We sought which of 12 crystals that contain gallium has a formation energy of −0.897 eV/atom, within 0.090 eV/atom, calculating the formation energy one candidate at a time with MACE-MPA-0+D3(BJ) in MACE. Table entries below give the mean nearest-neighbour distance of each candidate as known from earlier calculations.

```
candidate,mean nearest-neighbour distance (Å)
AlGa2N3 (I-4m2),1.9201
Al2Ga9InSe3S9 (P31m),2.3721
Ga4Sb3As (Cm),2.5590
Ga5SbAs2P2 (R3m),2.4130
MgAlGa3CdO8 (R3m),1.9733
Lu2GaInO6 (R3),2.0721
GaIn2P3 (Imm2),2.4379
Ga2SbP (P-4m2),2.4498
GaAlSb2 (Cm),2.6505
Ga8Se7S (Cm),2.4325
Sc2AlGaIn2N6 (Pm),2.1566
GaBN2 (Pmm2),1.5571
```

For crystals that contain gallium, earlier results indicate that the formation energy is mostly higher where the mean nearest-neighbour distance is larger. We use this to guide the choice.

A first calculation for MgAlGa3CdO8 gives −2.299 eV/atom. As the result is too low, Ga2SbP was taken next because of its larger mean nearest-neighbour distance, 2.4498 Å, and it gives −0.215 eV/atom. On a linear estimate from the two most recent results, the target corresponds to a mean nearest-neighbour distance near 2.2939 Å. The closest remaining candidate is Al2Ga9InSe3S9, at 2.3721 Å. Its result is −0.721 eV/atom. As the result is too high, Sc2AlGaIn2N6 was taken next because of its smaller mean nearest-neighbour distance, 2.1566 Å, and it gives −0.877 eV/atom. With this result, the search has found the crystal it was looking for, after four runs.